# Density of states near the Fermi level of In2BiSb (P4mm) as a function of share of In replaced by Al

The aim is to find the share of In replaced by Al for which In2BiSb (P4mm) has a density of states near the Fermi level of 0.325 states/eV per atom, to within 0.006 states/eV per atom. Calculations with PBE+D3(BJ), carried out in GPAW, serve this purpose. For this purpose, computations are limited to the values 0, 25, 50, 75 and 100 %.

A first calculation is carried out at 100 % and returns 0.226 states/eV per atom.

The search began at the edge of the range of settings, where the computed value proved too low. All remaining candidates lie on a single side, and among them 50 % is examined next, with a result of 0.273 states/eV per atom.

The last step went in the right direction but not far enough. The next run is therefore made at 25 %, further along, and gives 0.326 states/eV per atom.

This agrees with the target within the tolerance, so no further calculation is required.

The exact target of 0.325 states/eV per atom would, according to interpolation between the runs, be attained at about 25.5 %.